### Finding a crystal with a set Debye temperature among crystals of space group P31m that contain nitrogen

To find which of 11 crystals of space group P31m that contain nitrogen reaches a Debye temperature of 391.83 K within 10.00 K, we ran PET-OMAD-S calculations in UPET, one candidate at a time.

The mean atomic mass was already known for every candidate and is listed below.

```
candidate     mean atomic mass (u)
TiTaN                           81
GaIn5N6                         61
HfTaN                          124
Al2GaIn3N6                      46
Al6AsP2N3                       28
TaNbCN                          75
In6PN5                          66
Ga6PN5                          43
Al6PN5                          22
TaWCN                           98
Y2Sc3Al3InN9                    35
```

Earlier results for crystals of space group P31m that contain nitrogen showed that those with a higher mean atomic mass mostly have a lower Debye temperature. This guided the choice of candidates.

First calculated was Al6PN5, with a Debye temperature of 794.89 K. Since the result was too high, we chose HfTaN, with a higher mean atomic mass (124 u). Its result was 388.52 K. That matched the target of 391.83 K, and no further crystals were checked.